### A search over crystals of space group P4/mmm that contain tin for a given maximum zone-centre phonon frequency without LO shift

We search 13 crystals of space group P4/mmm that contain tin for one whose maximum zone-centre phonon frequency without LO shift equals 224 cm⁻¹ within 20 cm⁻¹. Each candidate requires a calculation with MACE-MPA-0, carried out in MACE. The volume per atom of each candidate is known from earlier calculations and is listed in the following table.

| candidate | volume per atom (Å³) |
|---|---|
| FeCo2SnC | 11.233 |
| BaSn3Pb2O9 | 14.210 |
| Ti2FeSnC | 13.639 |
| AgPd2Sn | 17.502 |
| ScNbSn2O6 | 13.901 |
| K2HgSnBr6 | 37.514 |
| YPtSn2 | 22.284 |
| Ti2SnPbSe6 | 24.425 |
| AuPd2Sn | 17.558 |
| Hg2Sn2Te3Se | 29.819 |
| HfCd2SnO6 | 13.418 |
| InNi6Sn | 12.981 |
| CuPd2Sn | 16.001 |

Among crystals of space group P4/mmm that contain tin, a larger volume per atom has mostly been found together with a lower maximum zone-centre phonon frequency without LO shift in earlier results. The search makes use of this.

We begin with K2HgSnBr6, which gives 132 cm⁻¹. The value is below the target, which points to a smaller volume per atom. Accordingly, Hg2Sn2Te3Se (volume per atom 29.819 Å³) is calculated and gives 99 cm⁻¹. Against expectation, the result for Hg2Sn2Te3Se is further from the target than before. Other factors besides the volume per atom must play a role. We continue. Since the value lies below the target, Ti2SnPbSe6 follows, with its smaller volume per atom of 24.425 Å³. It yields 221 cm⁻¹. This agrees with the target of 224 cm⁻¹ within the tolerance, which identifies the crystal sought after three runs.